## Screening crystals that contain carbon for a target transverse speed of sound

Among 11 crystals that contain carbon, which one has a transverse speed of sound of 2.4 km/s? The tolerance is 0.1 km/s. Candidates are calculated one after another with PET-OMat-S in UPET 0.3.1.

For each candidate, the volume per atom is already available from earlier calculations. These values are collected in the following table.

| candidate | structure | volume per atom (Å³) |
|---|---|---|
| SiGePbC | I2_12_12_1 | 19.700 |
| TiTa2Nb3C6 | Pm | 11.175 |
| Ge4SnC | Cm | 21.557 |
| ZrHf2CN2 | Imm2 | 12.133 |
| Ta2NbC3 | P-6 | 12.323 |
| ZrTaC2 | P4/mmm | 12.026 |
| ZrTiInC | P-6m2 | 16.916 |
| Mg2Fe3Co3C2 | P4mm | 10.901 |
| Hf2NbC3 | Immm | 12.111 |
| NbAlC2 | P3m1 | 12.276 |
| ZnNiC2O6 | R-3 | 9.567 |

Earlier results indicate a rule for crystals that contain carbon. Those with a larger volume per atom mostly show a lower transverse speed of sound. The search relies on this rule.

1. Candidate one is ZrHf2CN2. Its calculated transverse speed of sound is 3.7 km/s.
2. Too high, so we move to a larger volume per atom. The candidate is SiGePbC, at 19.700 Å³. The calculation yields 2.4 km/s.

This matches the target of 2.4 km/s within the tolerance. It is the crystal that was sought.